Effect of strain along [1-100] under uniaxial stress on the band gap of WMoSe2S2 (P-6m2)

The aim is to find the strain along [1-100] under uniaxial stress at which the band gap of WMoSe2S2 (P-6m2) reaches 0.50 eV, within 0.01 eV. This is determined by calculations with r2SCAN+D3(BJ) in GPAW 26.7.0. The setting can take only the values -0.5, 0, +0.5 and +1 %, and no others are available for calculation.

The first run, at 0 %, gives 0.54 eV.

With the value too high and the trend unknown, the next run is placed at +1 %, giving 0.46 eV.

Drawing a straight line through the two latest results gives about +0.50 % for the target. The run is made at +0.5 %, the nearest available setting, and yields 0.50 eV.

This satisfies the tolerance. In total the search comprised three runs.